**Finding the share of Ga replaced by Al that gives Ga3InO6 (R3) a wanted band gap**

At which share of Ga replaced by Al does the band gap of Ga3InO6 (R3) reach 2.4 eV, within 0.1 eV? This is answered with PW91 calculations in VASP 6.6.1. The available settings are 0, 33.3, 66.7 and 100 %. Runs at other values are not possible.

A first calculation at 100 % gives 3.5 eV. Next run: 33.3 %, which gives 2.4 eV. It was chosen because the first run used a setting at one end of the range and gave too high a value, so all remaining candidates lie on one side. The result falls within the tolerance. No further runs are needed.